### Matching a desired band gap within crystals that contain zinc

Which of 10 crystals that contain zinc has a band gap of 3.8 eV, within 0.1 eV? To answer this, the band gap is calculated candidate by candidate at the vdW-DF2 level using SIESTA. Earlier calculations provide the volume per atom for every candidate, as summarised in the following table.

```
candidate	volume per atom (Å³)
Li3Zn (Fm-3m)	15.91
ZnBe3O4 (Amm2)	9.06
Ti4ZnGaC2 (P-6m2)	14.70
Mg2Zn3O5 (R3m)	12.88
Zn2P2O7 (C2/m)	11.55
Mg3Zn5O8 (C2)	13.52
Zn3HgSe2S2 (P3m1)	24.82
Mg3Zn5O8 (Pm)	13.50
ZnO (P4/nmm)	14.63
Li2ZnCdF6 (R3)	11.72
```

For crystals that contain zinc, earlier data suggest that the band gap is mostly smaller where the volume per atom is larger, which is used to direct the search.

The search starts with Mg3Zn5O8 (C2), yielding 1.8 eV. With the value too low, a smaller volume per atom is sought, and ZnBe3O4 (9.06 Å³) is selected. It returns 3.7 eV. The result agrees with 3.8 eV within the tolerance, so this crystal is the one sought.